**Screening crystals that contain aluminium for a target density**

Out of 15 crystals that contain aluminium, we want the one with a density of 2.51 g/cm³, within 0.10 g/cm³. Calculations use AM05 in SIESTA and treat one candidate at a time. The mean atomic mass is already known for every candidate and is listed below.

| candidate | structure | mean atomic mass (u) |
|---|---|---|
| Al2Cu | antifluorite | 39 |
| La5AlO9 | P3m1 | 58 |
| AlCd2 | I4/mmm | 84 |
| KAlSiO4 | P31c | 23 |
| Al3Ni2 | R-3m | 40 |
| AlRh2 | I4/mmm | 78 |
| AlGa2P3 | I-4m2 | 43 |
| Al2W2S7O | Imm2 | 55 |
| Al2In3Sb5 | I-4m2 | 101 |
| Al2CuAgTe4 | I-4 | 92 |
| LaAl3Hg | I4mm | 84 |
| Al2GaInTe4 | I222 | 94 |
| Al2GaAsP2 | Cm | 43 |
| AlCu | CsCl type | 45 |
| Al2In6SbAs7 | Amm2 | 87 |

For crystals that contain aluminium, earlier results suggest a simple rule: a higher mean atomic mass usually means a higher density. We let this rule steer the search.

The first calculation, for Al2GaAsP2, gives 3.35 g/cm³. The value exceeds the target, so KAlSiO4, with a lower mean atomic mass of 23 u, comes next and gives 2.56 g/cm³. This is the crystal that meets the target of 2.51 g/cm³, so the search is complete.